Search among crystals of space group P6_322 for a target formation energy

Among 10 crystals of space group P6_322, one with a formation energy of 0.2640 eV/atom, within 0.0500 eV/atom, is sought. The formation energy is calculated for one candidate after another with PBE in Quantum ESPRESSO 7.5. The volume per atom of each candidate is known from earlier calculations and is listed below.

\begin{tabular}{lr}
\hline
candidate & volume per atom (Å³) \\
\hline
Ni3N & 9.90 \\
NbCu5 & 13.08 \\
Zr3C & 19.06 \\
TaCu5 & 13.01 \\
Zr3O & 18.04 \\
Cu5Mo & 12.66 \\
Zr3Se & 23.56 \\
Cu5W & 12.68 \\
Zr3S & 21.76 \\
Zr3N & 18.30 \\
\hline
\end{tabular}

For crystals of space group P6_322, a larger volume per atom has mostly been found together with a lower formation energy. The next candidate is chosen on this basis.

Zr3C is calculated first and yields −0.4173 eV/atom. This is too low, so a crystal with a smaller volume per atom is taken next: NbCu5, with 13.08 Å³. It gives 0.1568 eV/atom. With a straight line through the last two results, the target is placed at a volume per atom of about 11.96 Å³. Of the candidates left, Cu5Mo is nearest, at 12.66 Å³, and the result is 0.2854 eV/atom. With this result, the search is concluded. This crystal meets the target.